Searching among crystals that contain silicon for a given minimum direct gap

With PBEsol in GPAW 26.7.0, the minimum direct gap of 13 crystals that contain silicon is calculated in turn to find one within 0.200 eV of 1.256 eV. Before these calculations, all structures had been relaxed with PBE. The table lists the known mean atomic mass of every candidate.

```
candidate    structure  mean atomic mass (u)
NbSi2BiO8        I-4m2                 40.50
ScNbSi2O8        I-4m2                 26.84
Si3GeO8            R3m                 23.74
SiGeSn2O8           C2                 38.84
Si2GeCO8            P3                 22.40
SiGeCO6             P2                 23.19
HfSi3O8           Immm                 32.56
Si3Ge4Sn         P-4m2                 61.69
HfSiO4          P6_3mc                 45.10
RuSi       zinc blende                 64.58
SiO2            P6_322                 20.03
ZrSiO4           P-3m1                 30.55
HfTiSi2O8        I-4m2                 34.21
```

For crystals that contain silicon, earlier results link a higher mean atomic mass to lower values of minimum direct gap in most cases, which guides the choice of candidate.

1. Calculated first, ScNbSi2O8 gives 2.981 eV.
2. This is more than the target, which points toward a higher mean atomic mass. NbSi2BiO8, with 40.50 u, gives 1.002 eV.
3. A straight line through the last two results puts the target at a mean atomic mass of about 38.75 u. Of the crystals left, SiGeSn2O8 comes nearest (38.84 u), and it gives 2.593 eV.

After three runs, the search ends without a match. The mean atomic mass sought lies between 38.84 u and 40.50 u, and none of the remaining candidates has a value there. The nearest was NbSi2BiO8's, at 1.002 eV.